How the transverse strain of YAl2In2N5 (Cm) depends on strain along [010] under uniaxial stress: status of the search

The question for YAl2In2N5 (Cm) is at which strain along [010] under uniaxial stress its transverse strain reaches 0.398 %, within 0.080 %. I am answering it with CHGNet 0.3.0+D3(BJ) calculations in the chgnet package. Runs are possible only at -2, -1, +1 and +2 %, so the answer has to come from these settings.

At -2 % I get 0.717 %. The value so far was too high. Since a crystal that is stretched in one direction usually shrinks across it, I moved to -1 %, on the side this points to, and obtained 0.349 %.

Since this is within the tolerance, no further runs were needed. From interpolation between the runs, I put the exact point for 0.398 % at about -1.13 %.